To find the strain along [110] under uniaxial stress at which the volume per atom of ScIrSi3 (I4mm) comes to 16.580 Å³ within 0.020 Å³, we ran PET-OMat-S calculations in UPET. Only the settings 0, +1.5, +3 and +4.5 % were available for the runs.

The search began at +3 %. The result was 16.620 Å³. Because stretching a crystal usually gives it more volume and the last result was too high, the next setting followed directly: 0 %. Its run gave 16.446 Å³. With the target between the runs at 0 % and +3 %, we chose +1.5 % from the range between them. The result was 16.533 Å³. We found no setting that hit 16.580 Å³ within the tolerance. The neighbouring settings +1.5 % and +3 % fell on either side of it, and the closer result came from +3 %, at 16.620 Å³. A straight line through both results crossed the target near +2.3 %.